Search for the strain along [010] under uniaxial stress that sets the transverse strain of MnFeCo5Pt (Pmmm)

This section searches for the strain along [010] under uniaxial stress that gives MnFeCo5Pt (Pmmm) a transverse strain of -0.6 %, with a tolerance of 0.1 %. All runs use MACE-MPA-0, as implemented in MACE 0.3.16. Calculations are available only at -2, -1, +1 and +2 %.

A first calculation at -2 % gives 0.6 %. It is known that a crystal that is stretched in one direction usually shrinks across it. With the value so far too high, the search moves to -1 %, which yields 0.3 %. Drawing a straight line through the last two results gives about +2.0 % for the target. We use +2 %, the nearest available setting, and obtain -0.6 %. This meets the target of -0.6 % within the tolerance, and no further runs are needed.